# Selection among phosphorus-doped crystals that contain sulfur by substitution energy

One of 10 phosphorus-doped crystals that contain sulfur is to be identified whose substitution energy comes to 1.26 eV, within 0.06 eV. The candidates are calculated in turn with MACE-MPA-0 in MACE.

Values of the change in volume per atom are available for every candidate from prior calculations. They are given in the table.

```
candidate   crystal structure                                                              defect  change in volume (%)
PtS                  P4_2/mmc  P-doped, +1.5% biaxial strain in the (001) plane, cell of 32 atoms                  0.20
In4SnS8                   R3m                                           P-doped, cell of 26 atoms                  0.42
Cu2GeS3                  Imm2                                           P-doped, cell of 30 atoms                 −0.43
MgCo2S4                spinel                                           P-doped, cell of 28 atoms                  0.29
Pb4SeS3                  R-3m                                           P-doped, cell of 32 atoms                 −0.12
CaS               zinc blende                                           P-doped, cell of 32 atoms                  0.68
Zn5HgSeS5                P3m1                                           P-doped, cell of 48 atoms                  0.42
Ca2ZrHfS6                  R3                                           P-doped, cell of 30 atoms                  0.26
Zn2SeS                  P-4m2  P-doped, −0.8% biaxial strain in the (001) plane, cell of 32 atoms                 −0.31
BeCd5Se3S3               P3m1                                           P-doped, cell of 48 atoms                  0.29
```

The selection relies on a trend found earlier for phosphorus-doped crystals that contain sulfur: a larger change in volume per atom mostly accompanies a higher substitution energy.

1. The first candidate is P-doped Ca2ZrHfS6, whose substitution energy comes out as 2.09 eV.
2. Too high a result calls for a smaller change in volume per atom. The candidate P-doped Zn2SeS, at −0.31 %, gives 1.16 eV.
3. By a linear estimate, the target corresponds to a change in volume per atom of about −0.25 %. The candidate nearest to this, P-doped Pb4SeS3 at −0.12 %, yields 1.59 eV.

For the target of 1.26 eV, the required change in volume per atom lies between −0.31 % and −0.12 %, as follows from the results collected and the rule applied in the search. No untried candidate has a change in volume per atom within these bounds, so the search closes with no match. The closest result was that of P-doped Zn2SeS, 1.16 eV.